Searching crystals of three elements for a target effective hole mass

This page records a search among 8 crystals of three elements for an effective hole mass of 2.9 mₑ, with a tolerance of 0.1 mₑ. Each candidate is calculated in turn with optB88-vdW in VASP. Before these calculations, all structures had been relaxed using PBEsol.

From previous calculations, the band gap of each candidate is as follows.

| candidate | band gap (eV) |
|---|---|
| Al5In3Sb8 (Cm) | 0.7 |
| LaH2F (P4/mmm) | 2.1 |
| CsLiTe (P4/nmm) | 2.3 |
| Al5As3P2 (R3m) | 1.4 |
| Li3AsO4 (Pmn2_1) | 4.2 |
| ZrHf2O6 (P-3m1) | 3.6 |
| Hf2SnO6 (P-3m1) | 2.7 |
| SiGe3O8 (C2) | 3.8 |

The choice is guided by earlier results for crystals of three elements, in which candidates with a larger band gap mostly have a larger effective hole mass.

1. We start with ZrHf2O6, which gives 0.7 mₑ.
2. Too low, then, so we look for a larger band gap and pick Li3AsO4 (4.2 eV). The result is 2.9 mₑ.

This is the crystal in question, found after two runs.